Among 15 crystals that contain tantalum, we seek one whose formation energy is −0.310 eV/atom within 0.050 eV/atom, calculating candidates one by one with PBEsol in VASP 6.6.1.

The mean atomic mass of each candidate is already known and listed below.

| candidate | mean atomic mass (u) |
|---|---|
| Ta3Nb2C5 (Immm) | 78.9 |
| TaPd (CsCl type) | 143.7 |
| K3Ta2NbB2O12 (Amm2) | 39.3 |
| TaNb2Ru9 (P-3m1) | 106.4 |
| TaVBe2C2 (P-6m2) | 45.7 |
| Ti2TaMo3 (Cmmm) | 94.1 |
| HfTa (Cmmm) | 179.7 |
| TaNbNi2 (P4/mmm) | 97.8 |
| TaAlGa2 (I-4m2) | 86.8 |
| TaNbP2 (P1) | 84.0 |
| Ta6PtRh (P4/mmm) | 173.0 |
| Ta3Ru (Cmcm) | 161.0 |
| Ta2NbPS10 (Pmm2) | 57.6 |
| TaNbN2 (C2) | 75.5 |
| TaSb2 (I4/mcm) | 141.5 |

For crystals that contain tantalum, earlier results link a higher mean atomic mass with a higher formation energy in most cases, which indicates where to look next.

1. For Ta2NbPS10, the first candidate, the result is −0.387 eV/atom.
2. The next candidate, TaNbN2, has a higher mean atomic mass of 75.5 u, chosen because the last result was too low. Its result is −1.342 eV/atom.
3. The result for TaNbN2 moved away from the target, against the rule of thumb, so the mean atomic mass is not all that matters. The search continues. The next candidate, TaSb2, has a higher mean atomic mass of 141.5 u, chosen because the last result was too low. Its result is −0.115 eV/atom.
4. The next candidate, TaNbNi2, has a lower mean atomic mass of 97.8 u, chosen because the last result was too high. Its result is −0.169 eV/atom.
5. This is too high, so a crystal with a lower mean atomic mass is next: TaAlGa2, with 86.8 u. It gives −0.290 eV/atom.

This is the crystal that matches −0.310 eV/atom, found after five runs.